## Finding a chosen elastic constant C33 among crystals that contain sodium

Here the question is which of 10 crystals that contain sodium gives an elastic constant C33 of 49.09 GPa. A deviation of 5.00 GPa is allowed. The elastic constant C33 is calculated candidate by candidate, using PBEsol in VASP 6.6.1. The table below shows the formation energy for each candidate. These values come from earlier calculations.

| candidate | structure | formation energy (eV/atom) |
|---|---|---|
| NaAgF2 | P4/mmm | −1.77 |
| NaInSe2 | R-3m | −0.80 |
| NaAgCl2 | P4/mmm | −1.13 |
| NaAlSe2 | I-42d | −1.00 |
| BaNaNb2O6 | P4/mmm | −2.83 |
| Na2Be2SbAs | P-6m2 | −0.23 |
| NaLi5P2 | P3m1 | −0.62 |
| Na2HgO2 | I4/mmm | −1.11 |
| NaAgBr2 | P4/mmm | −1.02 |
| Rb4KNaAu2O2 | P4/mmm | −0.67 |

For crystals that contain sodium, earlier results link two properties. When the formation energy is higher, the elastic constant C33 is mostly lower. The search follows this trend. The search begins with NaLi5P2. The elastic constant C33 is 61.36 GPa. The result is above the target. A crystal with a higher formation energy is needed. Na2Be2SbAs has a formation energy of −0.23 eV/atom, and it gives 44.15 GPa. The value lies within the tolerance. The crystal we wanted has been found.